This page records a search for the biaxial strain in the (0001) plane that brings the minimum direct gap of Mo2SeS3 (P3m1) to 1.16 eV (tolerance 0.01 eV), using LDA as implemented in SIESTA. All calculations start from structures relaxed with rev-vdW-DF2. Results can be obtained at -0.8, 0, +0.8 and +1.6 %, but not at intermediate or further settings.

At −0.8 %, the initial calculation yields 1.43 eV. With the first run at the outermost setting and its value too high, only settings on the opposite side are left to consider. The next run, at 0 %, gives 1.33 eV. A straight line through the last two runs reaches the target at about +1.36 %. The nearest available setting, +1.6 %, gives 1.16 eV. This value meets the target within the tolerance, and the search is therefore complete.